To find a crystal with a substitution energy of 1.51 eV, within 0.09 eV, among 14 point defects in crystals that contain silicon, the candidates are calculated successively with r2SCAN in the unnamed code. For each candidate, the change in volume per atom has been determined in earlier calculations. These values are collected below.

| candidate | crystal structure | defect | change in volume (%) |
|---|---|---|---|
| SiGe | zinc blende | Sb-doped, cell of 54 atoms | 0.997 |
| SiSn | Cm | Al-doped, cell of 32 atoms | 0.261 |
| CdSiAs2 | I-42d | Hg-doped, cell of 40 atoms | 0.046 |
| In2Si2O7 | C2/m | Bi-doped, cell of 33 atoms | 1.874 |
| TiCoSi | P-62m | Ni-doped, cell of 27 atoms | 0.190 |
| YRu2Si2 | I4/mmm | Ca-doped, cell of 25 atoms | 0.379 |
| CoNiSi2 | Pmc2_1 | Ga-doped, cell of 32 atoms | 0.559 |
| Pt2Si | I4/mmm | Zn-doped, cell of 24 atoms | 0.241 |
| Ti10Si3Ge3 | P-62m | Ni-doped, cell of 32 atoms | -0.349 |
| ZnCu2SiSe4 | I-4 | Au-doped, cell of 32 atoms | 0.808 |
| CoSi | P2_13 | Nb-doped, cell of 32 atoms | 4.051 |
| Y2AlSi2 | Immm | Ga-doped, cell of 35 atoms | 0.420 |
| HfSi4C5 | I-4 | N-doped, cell of 40 atoms | -0.579 |
| Zn2Si2As3P | C2 | Te-doped, cell of 32 atoms | 2.649 |

The choice is guided by a trend in earlier results for point defects in crystals that contain silicon: those with a larger change in volume per atom mostly show a higher substitution energy.

1. The search begins with Te-doped Zn2Si2As3P, whose substitution energy is calculated to be 1.80 eV.
2. Since the value exceeds the target, the next candidate should have a smaller change in volume per atom. The choice falls on Sb-doped SiGe (0.997 %), which gives 1.07 eV.
3. A linear estimate from the last two results suggests a change in volume per atom of roughly 1.993 %. Among the candidates left, Bi-doped In2Si2O7 (1.874 %) is nearest, and its calculation yields 1.45 eV.

The result matches the target of 1.51 eV, so this crystal is the one sought.